# Screening crystals of space group Cm for a target band gap

Which of 12 crystals of space group Cm has a band gap of 1.351 eV, within 0.080 eV? The candidates were calculated one at a time with SCAN in VASP to answer this. Each structure entered these calculations after a prior relaxation with PBE.

For every candidate, the table below gives the mean atomic mass, which was known beforehand.

| candidate | mean atomic mass (u) |
|---|---|
| ScAlGaInO6 | 35 |
| ZrTa2CN2 | 82 |
| In4AsP3 | 78 |
| VCrH | 35 |
| AlGa6Sb7 | 93 |
| ZnCdSeS | 72 |
| Al2GaInN4 | 37 |
| ScGa3In2N6 | 47 |
| AlIn6Sb7 | 112 |
| Si2Ge | 43 |
| Al4AsP3 | 34 |
| Ga4AsP3 | 56 |

Among crystals of space group Cm, a higher mean atomic mass has mostly gone along with a smaller band gap in earlier results, which served as a guide in this search.

1. AlGa6Sb7 is taken first, and its band gap comes to 0.000 eV.
2. Since the result lies below the target, the next candidate has a lower mean atomic mass. It is Ga4AsP3, at 56 u, and it gives 1.441 eV.
3. To bring the value down, the search moves to a higher mean atomic mass and takes ZnCdSeS (72 u), which gives 1.399 eV.

This crystal meets the target within the tolerance and ends the search.